Which of 14 crystals of the CsCl type has an elastic constant C12 of 49 GPa, within 7 GPa? Elastic constant C12 is calculated for one candidate at a time with MACE-MPA-0 in MACE.

Earlier calculations give the following mean nearest-neighbour distance for each candidate.

```
candidate  mean nearest-neighbour distance (Å)
LiIn                                    2.9388
PtSi                                    2.6590
MnAu                                    2.7858
MgAg                                    2.8856
LiPb                                    3.0963
CoSi                                    2.3821
GdMn                                    3.0635
SrHg                                    3.4923
AlCo                                    2.4684
CoGe                                    2.4934
LuMg                                    3.2328
InSb                                    3.2856
FePd                                    2.6516
AlRu                                    2.6062
```

Earlier results for crystals of the CsCl type show that those with a larger mean nearest-neighbour distance mostly have a lower elastic constant C12. This guides the choice of candidates.

The first candidate is FePd. Its elastic constant C12 is 172 GPa. Since the value is above the target, LuMg is chosen for its larger mean nearest-neighbour distance (3.2328 Å). Result: 40 GPa. Too low. Next candidate with a smaller mean nearest-neighbour distance: LiPb (3.0963 Å), result 24 GPa. The result for LiPb moved away from the target, contrary to the rule of thumb. Mean nearest-neighbour distance is therefore not the only factor. Since the value is below the target, LiIn is chosen for its smaller mean nearest-neighbour distance (2.9388 Å). Result: 22 GPa. LiIn does not follow the rule of thumb: its result lies further from the target. Mean nearest-neighbour distance alone does not determine the outcome. Since the value is below the target, MnAu is chosen for its smaller mean nearest-neighbour distance (2.7858 Å). Result: 112 GPa. Fitting a straight line to the last two points gives a mean nearest-neighbour distance of about 2.8929 Å. MgAg, at 2.8856 Å, is the nearest match left. It yields 51 GPa. Search complete: this crystal meets 49 GPa.